Which of 10 crystals that contain tellurium has a volume per atom of 24.6 Å³, within 0.3 Å³? The volume per atom is calculated for one candidate at a time, with PET-MAD-S 1.6 in UPET.

The following table lists the candidates with their mean atomic mass, known beforehand.

| candidate | structure | mean atomic mass (u) |
|---|---|---|
| GeSb2Te2Se2 | Imm2 | 104.18 |
| SnPbTeS | C2/m | 121.39 |
| Zn3Cd3Te4S2 | Pm | 92.32 |
| GeSnSb4Te8 | Cm | 121.37 |
| Zn5TeS4 | R-3m | 58.27 |
| ZnCd3Te4 | Cmmm | 114.13 |
| Zn6Te5Se | Cm | 92.44 |
| Zn3Te2S | Cm | 80.57 |
| GaInCu2Te4 | I-4 | 102.75 |
| ScGe4Bi3Te10 | Pm | 124.36 |

We choose candidates using a trend in earlier results for crystals that contain tellurium. In these, the volume per atom is mostly larger when the mean atomic mass is higher. For GeSb2Te2Se2, the first candidate, the calculated volume per atom is 30.2 Å³. The result is above the target. The next choice is Zn3Cd3Te4S2, with a lower mean atomic mass of 92.32 u. It gives 28.4 Å³. Too high. A crystal with a lower mean atomic mass is next. Zn3Te2S has 80.57 u and gives 25.3 Å³. Since the value is too high, we move to a lower mean atomic mass. The candidate is Zn5TeS4 (58.27 u), which gives 17.5 Å³. The search is complete, and it found nothing. Following the search rule, the wanted crystal should have a mean atomic mass from 58.27 u to 80.57 u. Not one of the untried candidates lies in this span. Over four runs, the closest value was 25.3 Å³, for Zn3Te2S.